Finding a crystal with a set density among crystals of two elements

We are looking among 13 crystals of two elements for one with a density of 4.33 g/cm³, to within 0.10 g/cm³. Each candidate is calculated separately with rVV10 in the unnamed plane-wave code.

For every candidate we already know the mean atomic mass. It is listed below.

| candidate | structure | mean atomic mass (u) |
|---|---|---|
| SnO | Pmn2_1 | 67.35 |
| GeSe2 | I-42d | 76.86 |
| TiS2 | CdI2 type | 37.33 |
| WS2 | Pnma | 82.65 |
| ZrSe2 | P2_1/c | 83.06 |
| AlSe | C2/m | 52.98 |
| SnO | rock salt | 67.35 |
| ZrTe2 | P6_3/mmc | 115.47 |
| NbS2 | Cmcm | 52.34 |
| YI | P-3m1 | 107.90 |
| BAs | P6_3/mmc | 42.87 |
| AlN | WC type | 20.49 |
| VSe2 | P-3m1 | 69.63 |

Among crystals of two elements, a higher mean atomic mass mostly goes with a higher density, according to earlier results. This tells us where to look first. We begin with ZrTe2 and obtain 5.99 g/cm³. To bring the value down we choose a lower mean atomic mass: WS2 has 82.65 u and gives 7.20 g/cm³. The result for WS2 moved away from the target, against the rule of thumb, so the mean atomic mass is not all that counts. We carry on with the search. To bring the value down we choose a lower mean atomic mass: AlN has 20.49 u and gives 3.74 g/cm³. The linear estimate says a mean atomic mass of about 31.09 u. We pick TiS2, whose mean atomic mass of 37.33 u is the closest available, and obtain 3.17 g/cm³. With TiS2 we went further from the target instead of closer. The mean atomic mass clearly does not decide everything, but we continue. To bring the value up we choose a higher mean atomic mass: SnO (Pmn2_1) has 67.35 u and gives 5.68 g/cm³. Fitting a straight line to the last two results gives an estimated mean atomic mass of 51.20 u. NbS2, at 52.34 u, is the best match left. It yields 4.30 g/cm³. That meets the target of 4.33 g/cm³ within the tolerance, and the search stops here.